# Reaching a target minimum direct gap in ZnTe (P6_3mc) by adjusting the pressure

We want to find the pressure at which ZnTe (P6_3mc) has a minimum direct gap of 1.586 eV, give or take 0.020 eV. To find it, we run PBEsol calculations in the unnamed plane-wave code. The available settings are limited to 0, 1, 2 and 4 GPa.

At 0 GPa, the first calculation yields 1.249 eV. The first run already used a setting at one end of the range, and its result came out too low. That leaves only the settings on one side, so the next run uses 1 GPa, which gives 1.340 eV. The last two runs, joined by a straight line, put the target at roughly 3.7 GPa. At 4 GPa, the closest setting to that, the result is 1.582 eV. The result is close enough to the target, so we are done after three runs.